Among 13 crystals that contain iron, one is sought whose mean nearest-neighbour distance is 1.99 Å, within 0.03 Å. Each candidate is calculated in turn, using CHGNet 0.3.0 in the chgnet package. The following table gives the mean atomic mass of every candidate. This property is known in advance.

```json
[
  {"candidate": "KFe2As2", "structure": "I4/mmm", "mean atomic mass (u)": 60.13},
  {"candidate": "La2AlFeO6", "structure": "P4/mmm", "mean atomic mass (u)": 45.66},
  {"candidate": "Fe2OF3", "structure": "Cmcm", "mean atomic mass (u)": 30.78},
  {"candidate": "FeSbO4", "structure": "I-4m2", "mean atomic mass (u)": 40.27},
  {"candidate": "FeCuSeO", "structure": "P3m1", "mean atomic mass (u)": 53.59},
  {"candidate": "MnFe2Si", "structure": "R-3m", "mean atomic mass (u)": 48.68},
  {"candidate": "CaNbFePbO6", "structure": "F-43m", "mean atomic mass (u)": 49.20},
  {"candidate": "Li4MnFe3As4O16", "structure": "Pm", "mean atomic mass (u)": 28.78},
  {"candidate": "FeTe", "structure": "rock salt", "mean atomic mass (u)": 91.72},
  {"candidate": "FePd3", "structure": "R-3m", "mean atomic mass (u)": 93.78},
  {"candidate": "MnFe5Co2Ni2", "structure": "P4/mmm", "mean atomic mass (u)": 56.94},
  {"candidate": "La3Al2FeO9", "structure": "P-3m1", "mean atomic mass (u)": 44.70},
  {"candidate": "FeNi3", "structure": "Cu3Au type", "mean atomic mass (u)": 57.98}
]
```

Earlier results for crystals that contain iron show that those with a higher mean atomic mass mostly have a larger mean nearest-neighbour distance. This guides the choice.

The search starts with CaNbFePbO6. It gives 2.17 Å. This is too high. So the next candidate should have a lower mean atomic mass. It is FeSbO4, with a mean atomic mass of 40.27 u. It gives 2.01 Å. This is the crystal that was looked for. The search ends here.